### Finding the share of Cs replaced by K that gives Cs6InAs3 (P2_1/m) a chosen lattice parameter c

Using PET-OMat-S in UPET, we vary the share of Cs replaced by K for Cs6InAs3 (P2_1/m) until its lattice parameter c comes to 11.67 Å, within 0.03 Å. Runs are possible only at the following settings: 0, 25, 75 and 100 %.

We start at 0 % and obtain 12.43 Å. An extreme setting was used first, and the result was too high. The remaining candidates all lie on one side of it. Next is 25 %, with a result of 12.35 Å. The step helped but did not go far enough. At 75 %, further along, the result is 11.74 Å. That moved toward the target but not far enough. The next run, at 100 %, gives 11.67 Å. This result is close enough to 11.67 Å, so we stop here.